# Thickness of a film with (001) faces needed for a target ionisation energy in SiO2 (P4_12_12)

Target: an ionisation energy of 8.062 eV for SiO2 (P4_12_12), within 0.001 eV. Setting varied: thickness of a film with (001) faces. Method: PBEsol in Quantum ESPRESSO. Values are available at 5.3, 7, 8.8 and 10.6 Å. Other settings have no entries.

The first run, at 5.3 Å, gives 7.594 eV. At the end setting of the first run, the value was too low. So the search can only move one way. 8.8 Å comes next, with a result of 8.064 eV. The target lies between the results at 5.3 Å and 8.8 Å. So the next run is at 7 Å, between them. It gives 8.062 eV. The result is within the tolerance, so no further run is needed.